The maximum atomic spin moment of 12 films with (110) faces is not yet known. One with 3.86 μB, within 0.10 μB, is wanted. They are calculated one at a time with RPBE in SIESTA 5.4.2. The structures were relaxed with PBE before these calculations. The table below gives the density of states near the Fermi level of each candidate, taken from earlier calculations.

```
candidate     crystal structure    film  DOS within 0.2 eV of the Fermi level (states/eV per atom)
CrAu4(110)                 I4/m  13.9 Å                                                       0.39
MnNi2Sn(110)            Heusler   8.6 Å                                                       0.64
Cr3Se4(110)                C2/m  10.5 Å                                                       0.34
NiAu2Pd(110)             P4/mmm   4.1 Å                                                       1.34
VPtSi(110)         half-Heusler   8.2 Å                                                       0.70
Fe4Ni3(110)                C2/m  11.8 Å                                                       0.96
FeNi(110)                  P4mm   7.1 Å                                                       1.07
Ti2MnCo(110)             P4/mmm   8.4 Å                                                       0.78
VCo2Si(110)             Heusler   8.0 Å                                                       0.74
MnZnPd2(110)               Pmmm   4.5 Å                                                       0.39
Fe2CoNi(110)               Pmmm   8.2 Å                                                       1.16
ZrCrRu2(110)             P4/mmm   6.7 Å                                                       1.42
```

Earlier results for films with (110) faces show that a higher density of states near the Fermi level mostly goes with a smaller maximum atomic spin moment. This guides the choice among the candidates. FeNi(110) goes first and gives 3.10 μB. This is below the target. A candidate with a lower density of states near the Fermi level is needed, and Ti2MnCo(110) (0.78 states/eV per atom) is chosen. It gives 2.44 μB. This is a step away from the target, contrary to the rule of thumb. The density of states near the Fermi level of Ti2MnCo(110) did not predict it well. The search continues. To raise the value, a candidate with a lower density of states near the Fermi level is taken: CrAu4(110), at 0.39 states/eV per atom. The result is 3.85 μB. This is the crystal sought. The search took three runs.